We search 10 crystals that contain oxygen for an effective hole mass of 0.51 mₑ, within 0.08 mₑ. Candidates are calculated one by one with LDA in CP2K. Before these calculations, each structure was relaxed with PBE. The table below shows the band gap of each candidate, as found in earlier calculations.

| candidate | structure | band gap (eV) |
|---|---|---|
| V2ZnO6 | C2 | 2.366 |
| AlFe2BiO6 | R3 | 0.599 |
| Mg3CdGe4O8 | Pm | 1.252 |
| Zn2P2O7 | C2/m | 3.422 |
| Sc2GaInO6 | R3 | 2.921 |
| TiSiO4 | Cmmm | 0.886 |
| LaY3B4O12 | R32 | 4.495 |
| MgZn2CdO4 | Pm | 0.569 |
| Sc2Si2O7 | C2/m | 4.182 |
| TiMnO3 | R-3 | 1.326 |

For crystals that contain oxygen, earlier results show that a larger band gap mostly goes with a larger effective hole mass. This guides the choice. The first candidate is Sc2GaInO6. Its effective hole mass comes out as 2.11 mₑ. Since the value is too high, the next candidate has a smaller band gap. That is MgZn2CdO4, with 0.569 eV. Its result is 0.42 mₑ. Assuming a straight line through the last two results, the target lies at a band gap of about 0.694 eV. We pick AlFe2BiO6, whose band gap of 0.599 eV is closest, and get 1.42 mₑ. The search ends without a match. By the results so far and the search rule, the wanted crystal should have a band gap between 0.569 eV and 0.599 eV. No untried candidate lies in that range. The closest result was MgZn2CdO4's, at 0.42 mₑ.